### ZnCdSi2As4 (I-4): adjusting the biaxial strain in the (100) plane to set the band gap

To find the biaxial strain in the (100) plane at which ZnCdSi2As4 (I-4) has a band gap of 0.62 eV (within 0.01 eV), I ran PBEsol calculations in VASP 6.6.1. The set of possible settings is fixed: -1, 0, +1 and +2 %.

The first run is at 0 % and gives 0.82 eV.

Too high, and one result says nothing about the direction. The next run, at +2 %, gives 0.62 eV. The value is acceptably close to 0.62 eV, so no further runs are needed.